We search 12 crystals of space group P4/mmm for a mean nearest-neighbour distance of 3.236 Å, with a tolerance of 0.040 Å. Candidates are calculated one by one using LAK in VASP.

Below, the candidates are listed with their known mean atomic mass.

| candidate | mean atomic mass (u) |
|---|---|
| Mg4SiPb | 55.4 |
| Na2IBr | 63.2 |
| PtRu | 148.1 |
| Li2IBr | 55.2 |
| NiRuSi4 | 45.4 |
| K2IBr | 71.2 |
| LaTi2BiO6 | 54.0 |
| CsCdBr2Cl | 88.1 |
| VGa | 60.3 |
| LiTiO2 | 21.7 |
| NaSc2AgTe2Se2 | 79.2 |
| Pb2TeS | 143.5 |

Earlier results for crystals of space group P4/mmm show that those with a higher mean atomic mass mostly have a larger mean nearest-neighbour distance. This guides the choice of the next candidate. We start with Li2IBr and obtain a mean nearest-neighbour distance of 2.902 Å. We need a higher value and therefore a higher mean atomic mass. The next candidate, CsCdBr2Cl (88.1 u), yields 2.952 Å. The value is too low. Pb2TeS, with a higher mean atomic mass of 143.5 u, comes next and gives 3.208 Å. With this result the target of 3.236 Å is met, and the search among the crystals is complete.